Which of 12 crystals of space group Amm2 has a band gap of 3.648 eV, within 0.100 eV? We calculate the band gap for one candidate at a time, using PBE in the unnamed plane-wave code.

We already have the formation energy for each candidate from earlier calculations. Here they are.

```
candidate   formation energy (eV/atom)
Ga3InAs4                        -0.302
NaScZr2O6                       -2.994
MgZnSi4O10                      -2.366
ZrHf3As3C                       -0.905
HfVSi4                          -0.394
Sr2NbBiO6                       -2.419
Sr2ZrHfO6                       -3.268
TaNb2N3                         -1.136
Mg2ZnCdO4                       -1.871
Ba2NbBiO6                       -2.392
Ga3InSb4                        -0.137
Ga3InP4                         -0.359
```

Among crystals of space group Amm2, a higher formation energy mostly goes with a smaller band gap. This is known from earlier results. It guided my choice. We start with Ga3InP4. The result is 0.890 eV. The value is too low, so the next crystal needs a lower formation energy. We try MgZnSi4O10 (-2.366 eV/atom) and get 3.659 eV. This is within the tolerance. So this crystal is the one, found after two runs.